## Determination of the share of As replaced by Sb at which Al2AsP (R3m) attains a specified lattice parameter a

The lattice parameter a of Al2AsP (R3m) is to be brought to 3.986 Å, within 0.008 Å, by adjusting the share of As replaced by Sb. Each run is a PBEsol calculation in VASP. Results can be obtained at 0, 25, 50, 75 and 100 % and at no other setting.

The search begins at 0 %, which gives 3.941 Å.

The search began at the end of the range. That first value was too low. So the remaining settings all lie on one side. Next comes 50 %, which gives 4.026 Å.

Drawing a straight line through the two latest results gives roughly 26 %. The run is made at 25 %, the nearest available, and returns 3.984 Å.

The setting 25 % gives 3.984 Å, which meets the target. In all, three runs were needed.